The task in this entry is to find, among 15 hafnium-doped crystals, one whose substitution energy is 0.87 eV within 0.07 eV. Each candidate is calculated separately with PET-MAD-S 1.6 in UPET 0.3.1.

For each candidate, the table gives its distance to the site's neighbours from earlier calculations.

```
candidate	crystal structure	defect	mean distance to neighbours (Å)
ZrTiC2	R-3m	Hf-doped, cell of 28 atoms	2.30
ZrCuSiAs	P4/nmm	Hf-doped, cell of 32 atoms	2.78
Ti3TaSi8	Cm	Hf-doped, cell of 24 atoms	2.73
TaNb3N4	P-6m2	Hf-doped, cell of 24 atoms	2.26
Sc5Si3	P6_3/mcm	Hf-doped, cell of 48 atoms	2.83
TiTa4Mo5	P4/mmm	Hf-doped, cell of 40 atoms	2.82
Ta3NbC4	Pm-3m	Hf-doped, cell of 32 atoms	2.25
Ti3CN2	P-3m1	Hf-doped, cell of 24 atoms	2.17
TiCo6W	P4/mmm	Hf-doped, cell of 32 atoms	2.57
TiTa2NbC4	R3m	Hf-doped, cell of 32 atoms	2.26
CaPt2	cubic Laves	Hf-doped, cell of 24 atoms	3.16
ZrSiC2	P3m1	Hf-doped, cell of 32 atoms	2.13
ScIr2	cubic Laves	Hf-doped, cell of 24 atoms	3.08
TaNb3C4	P-6m2	Hf-doped, cell of 32 atoms	2.20
KIn4	I4/mmm	Hf-doped, cell of 25 atoms	3.86
```

In earlier results for hafnium-doped crystals, crystals with a larger distance to the site's neighbours mostly had a higher substitution energy. I rely on this when picking the next candidate.

For Hf-doped Sc5Si3, the first candidate, the result is 0.27 eV. Too low. I therefore pick Hf-doped ScIr2, whose distance to the site's neighbours is larger at 3.08 Å, and obtain 0.27 eV. The value falls short of the target. Next comes Hf-doped CaPt2, with a larger distance to the site's neighbours of 3.16 Å, and it gives 0.84 eV. This crystal meets the target of 0.87 eV, so the search ends here.